Using UPET with PET-OMAD-S, 15 crystals that contain arsenic are screened one at a time for a maximum zone-centre phonon frequency without LO shift of 868.19 cm⁻¹, within 20.00 cm⁻¹.

Listed below is the mean atomic mass of each candidate, known in advance.

```
candidate       structure  mean atomic mass (u)
AlInAs2N4            P3m1                    43
Ga2BSbAs2            P3m1                    70
Zn2AsBr               R3m                    71
Al2In4As3N3          Pmm2                    65
InBAsP               P3m1                    58
In3B3Sb5As           P3m1                    88
FeSbAs             Pmn2_1                    84
AlGa4As5             Imm2                    68
Al4Sb2AsP              Cm                    57
Ag6AsPTe8              Pm                   111
In3SbAs2               Cm                   103
Li2TaAsO6             R-3                    37
LiZnAs       half-Heusler                    49
Nb6AlAs              Pm-3                    82
Ga3InB2As6           P3m1                    66
```

Within crystals that contain arsenic, the mean atomic mass and the maximum zone-centre phonon frequency without LO shift have tended to move in opposite directions: those with a higher mean atomic mass mostly have a lower maximum zone-centre phonon frequency without LO shift. This informs the choice.

First up is InBAsP, at 797.72 cm⁻¹. That is too low, so a crystal with a lower mean atomic mass is next: LiZnAs, with a mean atomic mass of 49 u. It gives 327.98 cm⁻¹. Against expectation, LiZnAs lands further from the target. Mean atomic mass alone does not decide the outcome, and the search goes on. Since the result falls short, Li2TaAsO6 is chosen for its lower mean atomic mass of 37 u. Result: 860.64 cm⁻¹. That matches the target of 868.19 cm⁻¹, and the search ends after three runs.